Calculations with PET-MAD-S 1.6 in UPET 0.3.1 are used to determine the pressure at which the mean nearest-neighbour distance of GaBP2 (P3m1) equals 2.0706 Å, within a tolerance of 0.0010 Å. Each run must use one of the following settings: 0, 1.5, 3 and 6 GPa.

At 0 GPa, the calculation yields 2.0791 Å. It is known that pressure usually brings the atoms closer together. With the present value too high, the search therefore continues with 1.5 GPa, and the result is 2.0712 Å. The result falls within the tolerance, and the search stops after two runs.